## Dependence of the strain normal to the plane of CuBC4N4 (P-43m) on the biaxial strain in the (111) plane and choice of a working point

At which biaxial strain in the (111) plane does the strain normal to the plane of CuBC4N4 (P-43m) reach 3.330 %, within 0.400 %? This is answered by calculations with r2SCAN in the unnamed code. Within this protocol, a run can be made at each of -2.4, -1.2, +1.2 and +2.4 %, and at no setting outside this list.

We begin at -1.2 %, which yields 1.772 %. Because a crystal that is stretched in a plane usually gets thinner across it, a result that is too low tells us which side to search next. The protocol takes -2.4 % and obtains 3.464 %. With this the target of 3.330 % is met within the tolerance, and the search is complete. If the runs are interpolated, the setting for exactly 3.330 % comes out at roughly -2.30 %.